Which of these 15 crystals of space group P2/m has a mean nearest-neighbour distance of 2.40 Å, give or take 0.03 Å? One candidate at a time, PBE calculations in VASP 6.6.1 answer that.

Already known for every crystal is the mean atomic mass, given in the table below.

```
candidate   mean atomic mass (u)
ZrPtAs2Cl2                 84.51
Sr3Mg3N4                   39.18
ScTaMo2                   104.45
Cu2AuPdSn4                113.17
Li5NCl2                    14.95
Al5Co2Ru3                  55.60
CoNiW2Si8                  59.17
ZrW2Mo                    138.71
Al5Hg                      55.92
GaInTe2                   109.94
NaW2S4                     74.13
CoNiCu2                    61.18
Si5Sn                      43.19
Al3WN4                     40.10
CoNiPt                    104.24
```

Among crystals of space group P2/m, a higher mean atomic mass mostly goes with a larger mean nearest-neighbour distance, at least in earlier results. That is a useful guide here.

For Al5Co2Ru3, the first candidate, the calculation gives 2.53 Å. Since the result is above the target, I picked Sr3Mg3N4, with a lower mean atomic mass of 39.18 u, and got 2.21 Å. The last two results, joined by a straight line, reach the target at a mean atomic mass of about 48.93 u. So next is Si5Sn, with 43.19 u, giving 2.41 Å. Close enough: this is the crystal that was wanted.